At which pressure does the density of AlInCu2O4 (P2/m) come to 5.810 g/cm³, within 0.009 g/cm³? This was determined from MACE-MPA-0 calculations in MACE. Only the settings 0, 1.5, 3 and 4.5 GPa are accessible in the present set of runs.

At 3 GPa, the initial calculation yields 5.752 g/cm³.

At this stage the result was too low. It is known that pressure raises the density, so 4.5 GPa was chosen next, giving 5.809 g/cm³. Since this result is within the tolerance, no further runs were needed. In total, the search took two runs.